## Searching among crystals of space group P4/mmm for a chosen net spin moment per atom

Calculations with rVV10 in the unnamed code are made one candidate at a time, to find which of 12 crystals of space group P4/mmm has a net spin moment per atom of 0.388 μB, within 0.010 μB.

Each candidate's density of states near the Fermi level has been calculated before, and the values are listed below.

```
candidate  DOS within 0.2 eV of the Fermi level (states/eV per atom)
Al2CoAg                                                         0.31
Ca2TiRuO6                                                       0.34
CsLiCoF4                                                        0.65
CsLiCuF4                                                        0.13
Sr2HfRuO6                                                       0.24
CoHgPb2O4                                                       0.56
Sr2TiRuO6                                                       0.35
NiCl2                                                           1.03
TiRuPb2O6                                                       0.35
CdCoPb2O4                                                       0.61
Co3BN3                                                          0.74
Ba2TiRuO6                                                       0.37
```

Previous results offer a hint for crystals of space group P4/mmm: where the density of states near the Fermi level is higher, the net spin moment per atom is mostly larger too.

The search starts with Ba2TiRuO6, which gives 0.080 μB.

Since the value is below the target, NiCl2 follows, its density of states near the Fermi level of 1.03 states/eV per atom being higher. It returns 0.405 μB.

Since the value is above the target, Co3BN3 follows, its density of states near the Fermi level of 0.74 states/eV per atom being lower. It returns 0.383 μB.

This is the crystal the search was looking for, found after three runs.